Using PBEsol in GPAW, I look for the strain along [001] under uniaxial stress at which the maximum zone-centre phonon frequency without LO shift of TiAlCo2 (P4/mmm) equals 425.26 cm⁻¹, within 2.00 cm⁻¹. Runs are available at -2.4, -1.6, -0.8 and 0 % and at no other setting.

The first calculation is at 0 %. It gives 402.22 cm⁻¹. My first run already used a setting at one end of the range, and its value came out too low. That leaves only settings on one side, so I try -1.6 % next. It gives 419.92 cm⁻¹. I fit a straight line to the last two runs and read off about -2.08 %. The run at -2.4 %, the nearest available setting, gives 429.36 cm⁻¹. Neither -2.4 % nor -1.6 % gives a result within the tolerance, although they are neighbours and 425.26 cm⁻¹ lies between their results. There is no setting in between to try. The closest is -2.4 %, at 429.36 cm⁻¹, and a straight line between the two results suggests about -2.05 %.